Which of 13 point defects in crystals that contain germanium has a maximum gap near the Fermi level of 1.987 eV, within 0.060 eV? We calculate the maximum gap near the Fermi level one candidate at a time with PBE in VASP 6.6.1. For each candidate, the change in volume per atom from earlier calculations is as follows.

```
candidate   crystal structure                      defect  change in volume (%)
Ge3N4                   I-43d                     6.25% C                   1.0
Si9Ge                     R3m  As-doped, cell of 30 atoms                   0.2
Ga4GeO8                  C2/m  Zn-doped, cell of 26 atoms                   1.3
GeC               zinc blende   P-doped, cell of 32 atoms                   3.6
Na2ZnGeO4                C2/m  Ga-doped, cell of 32 atoms                   1.9
TiGe2SnO6                 R3m  Hf-doped, cell of 40 atoms                   1.9
Si5GeC6                  P3m1   B-doped, cell of 48 atoms                   0.8
Ge2SnTeSe2               P3m1  Ga-doped, cell of 24 atoms                  -2.1
ZrHfGe2O8                 I-4  Nb-doped, cell of 24 atoms                   2.0
Si7GeC8                  P3m1                    4.76% Ga                   0.9
Si2GeN4                    Pm                     12.5% C                   2.7
GeSnSe4                   I-4  In-doped, cell of 30 atoms                  -1.8
HfGeSn2O8                Cmm2  Sb-doped, cell of 24 atoms                   1.4
```

For point defects in crystals that contain germanium, earlier calculations suggest that the change in volume per atom and the maximum gap near the Fermi level tend to rise together: a larger change in volume per atom mostly means a larger maximum gap near the Fermi level. That guides which candidate to try.

The search begins with Sb-doped HfGeSn2O8. Its maximum gap near the Fermi level is 0.914 eV. Below the target. Si2GeN4 with 12.5% C has a larger change in volume per atom, 2.7 %, and gives 1.963 eV. This is the crystal we were looking for, so the search stops here.